The question is at which biaxial strain in the (001) plane the in-plane stress of Si7SnC8 (Cm) reaches -2.7 GPa, within 0.5 GPa. Calculations with PBEsol in VASP 6.6.1 answer it. Only the settings -1, -0.5, +0.5 and +1 % are available for runs.

A first run at -1 % gives -5.3 GPa. Status: the value is too low. Known relation: more stretching needs more tensile stress. Next setting: -0.5 %. Result: -2.6 GPa. The target of -2.7 GPa is met within the tolerance. The search stops here. The exact target of -2.7 GPa corresponds to about -0.519 %. This follows from interpolation between runs.